Screening films that contain molybdenum for a desired density of states near the Fermi level

The aim is to identify which of 10 films that contain molybdenum has a density of states near the Fermi level of 0.62 states/eV per atom, to within 0.02 states/eV per atom. The density of states near the Fermi level is calculated with PBEsol in the unnamed plane-wave code, one candidate at a time. Earlier calculations provide the mean nearest-neighbour distance for every candidate. These values are collected below.

| candidate | crystal structure | film | mean nearest-neighbour distance (Å) |
|---|---|---|---|
| TaWMo2(110) | Heusler | 6.7 Å | 2.68 |
| Ta3WMo2(101) | P4/mmm | 12.1 Å | 2.70 |
| WMoSi2C4(11-20) | P3m1 | 6.2 Å | 1.87 |
| WMo(100) | C2/m | 8.9 Å | 2.65 |
| NbMoAs2(10-10) | P-3m1 | 11.5 Å | 2.51 |
| MoSiAs(001) | – | 8 Å, As at the surface | 2.61 |
| Mo5As4(110) | I4/m | 20.3 Å | 2.51 |
| CoNiMo2(101) | – | 8 Å, Ni at the surface | 2.53 |
| W2MoSi6(100) | C2/m | 7.8 Å | 2.53 |
| WMoN2(100) | Pmm2 | 7.1 Å | 2.11 |

In selecting candidates, use is made of the observation, based on earlier results for films that contain molybdenum, that a larger mean nearest-neighbour distance is mostly associated with a higher density of states near the Fermi level.

Starting with Ta3WMo2(101), the calculated density of states near the Fermi level is 0.89 states/eV per atom.

To lower the result, a candidate with a smaller mean nearest-neighbour distance is selected, namely Mo5As4(110) (2.51 Å). It yields 0.52 states/eV per atom.

The result is below the target, which points to a crystal with a larger mean nearest-neighbour distance. For WMo(100), with a mean nearest-neighbour distance of 2.65 Å, the value obtained is 0.80 states/eV per atom.

This value is too high, so a crystal with a smaller mean nearest-neighbour distance is considered next: W2MoSi6(100), whose mean nearest-neighbour distance is 2.53 Å. It gives 0.61 states/eV per atom.

With this result, the crystal sought has been found, the target of 0.62 states/eV per atom having been met after four runs.